### Search among crystals with the half-Heusler structure that contain silicon for a target lattice parameter a

This search looked among 10 crystals with the half-Heusler structure that contain silicon for one with a lattice parameter a of 5.578 Å, within 0.030 Å. Candidates were calculated one after another using vdW-DF-cx in SIESTA 5.4.2. Each candidate's mean atomic mass was known beforehand, as listed here.

```
candidate  mean atomic mass (u)
NiIrSi                     93.0
TiPtSi                     90.3
NiPdSi                     64.4
CoRuSi                     62.7
CoSiGe                     53.2
HfPtSi                    133.9
CoNiSi                     48.6
ZrPtSi                    104.8
VCoSi                      46.0
NiPtSi                     94.0
```

In earlier results for crystals with the half-Heusler structure that contain silicon, those with a higher mean atomic mass mostly also had a larger lattice parameter a, and this trend guided the search.

The first calculation, for NiIrSi, gave a lattice parameter a of 5.518 Å. To raise the value, a higher mean atomic mass was needed. NiPtSi, with a mean atomic mass of 94.0 u, came next and gave 5.578 Å. The value was within the tolerance, so this crystal was taken as the result of the search.